Suppose we need the volume per atom of MgInAg2 (Heusler) to be 18.82 Å³, within 0.03 Å³. Calculations with PBE in Quantum ESPRESSO tell us which strain along [111] under uniaxial stress achieves this. Calculations are available only at the following settings: -4.5, -3, -1.5 and 0 %.

We begin at 0 % and obtain 19.36 Å³. With the result too high, we can rely on a simple physical fact: stretching a crystal usually gives it more volume. The setting that this suggests next is -1.5 %, and it gives 19.19 Å³. A straight line through the last two runs reaches the target at about -4.8 %. The nearest available setting is -4.5 %, which gives 18.83 Å³. The result lies within the tolerance of the target value, so no further runs are needed.